Screening crystals of two elements by mean nearest-neighbour distance

The question is which of 8 crystals of two elements has a mean nearest-neighbour distance of 2.424 Å, within 0.020 Å. We calculate the mean nearest-neighbour distance one candidate at a time, with PBE+D3(BJ) in the unnamed code. The following table shows the mean atomic mass, which is known for every candidate.

```
candidate           mean atomic mass (u)
BN (wurtzite)                      12.41
PtSb2 (P-3m1)                     146.20
ZrTe2 (Pa-3)                      115.47
AgRu3 (Cu3Au type)                102.77
GaS (P6_3/mmc)                     50.89
BiBr (C2/m)                       144.44
SnS2 (I-42d)                       60.94
BiI (rock salt)                   167.94
```

Among crystals of two elements, a higher mean atomic mass has mostly gone with a larger mean nearest-neighbour distance in earlier results. We use this to decide which candidate to try.

1. We start with BiI, which gives 3.319 Å.
2. Too high. The next candidate, SnS2, has a lower mean atomic mass of 60.94 u and gives 2.424 Å.

So this is the crystal in question, and no further candidates need to be checked.